## Finding the biaxial strain in the (001) plane that gives LiInO (P4/mmm) its desired mean nearest-neighbour distance

At which biaxial strain in the (001) plane does the mean nearest-neighbour distance of LiInO (P4/mmm) reach 2.133 Å, within 0.001 Å? Calculations with r2SCAN in VASP 6.6.1 are used to answer this question. Calculations are available only at the following settings: -2.25, -1.5, -0.75 and 0 %.

A first calculation at 0 % yields 2.151 Å. It is well established that stretching a crystal usually moves its atoms apart. As the current result was too high, the setting -0.75 % was the sensible next choice, and it returned 2.142 Å. A straight line through the last two runs reaches the target at about -1.50 %. The nearest available setting is -1.5 %, which gives 2.133 Å. The result falls within the tolerance, which concludes the search.